# ZrP2S6 (P4_2/m): matching a target refractive index by adjusting the share of P replaced by As

This search asks which share of P replaced by As gives ZrP2S6 (P4_2/m) a refractive index of 2.46, within 0.01. The calculations are done with r2SCAN in the unnamed code. Runs can be done at 0, 25, 50, 75 and 100 %, but not at any setting in between or beyond.

We start at 100 % and get 2.50.

The first run used the setting at one end of the range, and its value came out too high. That leaves only settings on one side, so the next run uses 75 %. It gives 2.47. That is close enough to the target of 2.46, so the search ends after two runs.